Among 12 crystals of space group I-42m, which one comes to a maximum zone-centre phonon frequency without LO shift of 169 cm⁻¹, within 10 cm⁻¹? To find out, PBEsol calculations are run in SIESTA, one crystal at a time.

Each candidate's mean atomic mass is known beforehand:

```
candidate	mean atomic mass (u)
CdCu2SnS4	60.8
CdCu2SnTe4	108.6
Mg2AlAuTe4	97.9
Li2CdGeTe4	88.7
CdCu2SnSe4	84.3
Mg2AlAgTe4	86.7
GaCu2BS4	42.0
NaMg2AlTe4	76.1
GaTlCu2S4	66.2
ScGaCu2S4	46.3
CdAu2SnTe4	141.9
CdAu2SiS4	82.8
```

Among crystals of space group I-42m, a higher mean atomic mass has mostly gone with a lower maximum zone-centre phonon frequency without LO shift in earlier results. The search uses this to pick candidates.

We start with GaCu2BS4. Its maximum zone-centre phonon frequency without LO shift comes out as 668 cm⁻¹. The result is too high. We move to a crystal with a higher mean atomic mass, CdCu2SnTe4 (108.6 u), which gives 197 cm⁻¹. Too high, so a higher mean atomic mass is wanted next. CdAu2SnTe4, with 141.9 u, gives 172 cm⁻¹. So this crystal meets the target 169 cm⁻¹, and no further candidates need to be checked.